Which of the 14 crystals of space group I4/mmm has a density of states near the Fermi level of 0.663 states/eV per atom, give or take 0.050 states/eV per atom? I checked one candidate at a time with mBEEF calculations in VASP 6.6.1. From calculations done before, the mean nearest-neighbour distance of each candidate is as follows:

```json
[
  {"candidate": "Ta3W2", "mean nearest-neighbour distance (Å)": 2.75},
  {"candidate": "Au2Sn", "mean nearest-neighbour distance (Å)": 2.73},
  {"candidate": "InAu2", "mean nearest-neighbour distance (Å)": 2.78},
  {"candidate": "WSi2", "mean nearest-neighbour distance (Å)": 2.58},
  {"candidate": "La2CuO4", "mean nearest-neighbour distance (Å)": 2.21},
  {"candidate": "TaAl3", "mean nearest-neighbour distance (Å)": 2.70},
  {"candidate": "TaNb6", "mean nearest-neighbour distance (Å)": 2.83},
  {"candidate": "Ti2Ta3", "mean nearest-neighbour distance (Å)": 2.79},
  {"candidate": "TiAl3", "mean nearest-neighbour distance (Å)": 2.70},
  {"candidate": "Ti3VC4", "mean nearest-neighbour distance (Å)": 2.13},
  {"candidate": "Ti3WC4", "mean nearest-neighbour distance (Å)": 2.15},
  {"candidate": "AlAu2", "mean nearest-neighbour distance (Å)": 2.71},
  {"candidate": "Ti3MoC4", "mean nearest-neighbour distance (Å)": 2.15},
  {"candidate": "Al3W", "mean nearest-neighbour distance (Å)": 2.68}
]
```

To choose, I relied on what earlier results show for crystals of space group I4/mmm: where the mean nearest-neighbour distance is larger, the density of states near the Fermi level is mostly higher too.

1. I started with Ti3MoC4, which gave 0.288 states/eV per atom.
2. The value was below the target. Going to a larger mean nearest-neighbour distance meant La2CuO4, at 2.21 Å, which gave 0.107 states/eV per atom.
3. For La2CuO4 the result went the opposite way from what the mean nearest-neighbour distance suggested, so the mean nearest-neighbour distance is not the only factor. To bring the value up, I chose Al3W, with a larger mean nearest-neighbour distance of 2.68 Å, and it gave 0.676 states/eV per atom.

That puts it within the tolerance, so I stopped the search with this crystal.